This section searches 10 crystals that contain aluminium for one whose elastic constant C44 is 65.3 GPa, within 0.9 GPa. Each candidate is calculated in turn with PET-OMAD-S in UPET.

The following table lists the formation energy of each candidate, taken from earlier calculations.

```
candidate     structure  formation energy (eV/atom)
BaAlGeH            P3m1                      -0.554
AlIn4Sb5            R3m                      -0.075
Al3Cu            I4/mmm                      -0.027
ZnAl4As4S           R3m                      -0.503
ZnAl4Pd            I422                      -0.289
Al5SbAs4            R3m                      -0.348
AlIn2As2N         I-4m2                      -0.094
Al3Ga2In2Sb7      I-4m2                      -0.099
TiAlPt2            P4mm                      -0.829
Al3In3As5P         P3m1                      -0.301
```

Since earlier results for crystals that contain aluminium show that those with a higher formation energy mostly have a lower elastic constant C44, the formation energy of each candidate offered a guide to where its elastic constant C44 would lie.

The first result is that of Al3In3As5P: 25.3 GPa.

This is below the target, and TiAlPt2 is chosen next for its lower formation energy of -0.829 eV/atom. It yields 64.9 GPa.

This crystal is the one that was looked for, and the search ends after two runs.